Looking among crystals of space group Pmm2 for a given minimum optical phonon frequency

I look among 10 crystals of space group Pmm2 for one with a minimum optical phonon frequency of 66 cm⁻¹, to within 3 cm⁻¹. Each candidate is calculated in turn with PET-OMAD-S in UPET 0.3.1.

I collect the bulk modulus of each candidate from earlier calculations in the table below.

| candidate | bulk modulus (GPa) |
|---|---|
| CdHgTeSe | 45 |
| TaNbC2 | 263 |
| Al6Sb3AsP2 | 63 |
| HgPbTeS | 30 |
| GePb6C5 | 79 |
| NbW3Si4 | 195 |
| ZnCdTeSe | 49 |
| HfTi3C2N2 | 253 |
| GaCu6Pb | 105 |
| Nb2W2Si3Ge | 183 |

In earlier results for crystals of space group Pmm2, bulk moduli and minimum optical phonon frequencies mostly rise together, a higher bulk modulus with a higher minimum optical phonon frequency. That guides which candidate I try.

Run 1 is HgPbTeS, giving 34 cm⁻¹. The result is too low. Next is GaCu6Pb, with a bulk modulus of 105 GPa, which is higher. It gives 68 cm⁻¹. This is the crystal sought. Search finished after two runs.